## Identifying a crystal with a required formation energy among crystals of four elements

The aim of this search is to identify, among 9 crystals of four elements, one whose formation energy equals -1.6426 eV/atom to within 0.0500 eV/atom. Each candidate was calculated individually with GPAW at the PBE+D3(BJ) level.

For reference, the values of volume per atom obtained in earlier calculations are summarised below for all candidates.

```
candidate	structure	volume per atom (Å³)
Bi3SbTe3Se3	Pm	30.2
ZnHgAsI	P3m1	29.3
VReSe2S2	P3m1	17.4
Mo4TeSeS6	P3m1	18.3
NbAlAs2Cl2	P2/m	20.0
Ba2H3NO6	P-62m	13.4
PtSnSe3S	P3m1	21.8
TiMoTe3S	P3m1	22.9
Hf2TiSe2S4	P-3m1	21.3
```

The choice of the next candidate draws on earlier results for crystals of four elements, in which a larger volume per atom was mostly accompanied by a higher formation energy. For TiMoTe3S, taken first, the result is -0.6273 eV/atom. As the result exceeds the target, we turned to Ba2H3NO6, whose volume per atom is smaller (13.4 Å³). The calculated value is -1.6131 eV/atom. Its value matches the target of -1.6426 eV/atom within the tolerance, so this is the crystal being looked for.